Screening films that contain zinc for a target value of the electron affinity

Using PBEsol in VASP, the electron affinity is calculated for one candidate after another, in order to find which of 11 films that contain zinc reaches 3.8 eV within 0.1 eV. The structures entering these calculations were taken from an earlier relaxation with PBE.

The table below lists the band gap of each candidate, as obtained in earlier calculations.

```
candidate	crystal structure	film	band gap (eV)
ZnBe3TeSe2S(010)	Cm	7.6 Å	1.875
MgZnSe2(11-20)	R3m	16.6 Å	1.841
MgZn2O3(110)	Cmc2_1	9.7 Å	1.787
Zn3CdO4(10-10)	–	11 Å, Cd at the surface	0.387
ZnSnAsP(11-20)	R3m	8.3 Å	0.337
ZnBe3Te2S2(11-20)	R3m	9.6 Å	1.714
CdZnS2(11-20)	R3m	4.0 Å	2.372
ZnHg4Se5(11-20)	R3m	8.7 Å	0.713
ZnGeN2(010)	Pna2_1	13.0 Å	1.496
ZnCdO2(11-20)	R3m	6.9 Å	0.878
Mg3Zn4Cd2O9(010)	–	15 Å, Cd at the surface	0.838
```

Among films that contain zinc, the electron affinity has in earlier results mostly fallen as the band gap rises, and the search is guided accordingly. Starting with MgZn2O3(110), the calculated electron affinity is 4.0 eV. As the value exceeds the target, the next candidate should have a larger band gap. This is CdZnS2(11-20), at 2.372 eV, which gives 3.8 eV. This crystal is therefore the one sought, and the search ends.